## Tuning the mean nearest-neighbour distance of MoS2 (single layer) through the share of S replaced by Se

At which share of S replaced by Se does the mean nearest-neighbour distance of MoS2 (single layer) reach 2.4182 Å, within 0.0030 Å? Calculations with PBE in GPAW 26.7.0 are used to find out. Results can be obtained at 0, 16.7, 50, 83.3 and 100 %, but not at intermediate settings.

The first run, at 50 %, gives 2.4532 Å.

Since the value is too high and one run cannot indicate the direction, 83.3 % is tried next and gives 2.4833 Å.

The last two runs, joined by a straight line, meet the target near 11 %. Of the available settings, 16.7 % is closest. It gives 2.4260 Å.

A straight line through the last two runs reaches the target at about 8 %. The nearest available setting is 0 %, which gives 2.4130 Å.

No available setting reaches the target of 2.4182 Å within the tolerance. It lies between the results for the neighbouring settings 0 % and 16.7 %. The closer of these is 0 %, which gives 2.4130 Å. By linear interpolation, the target would be reached at about 7 %.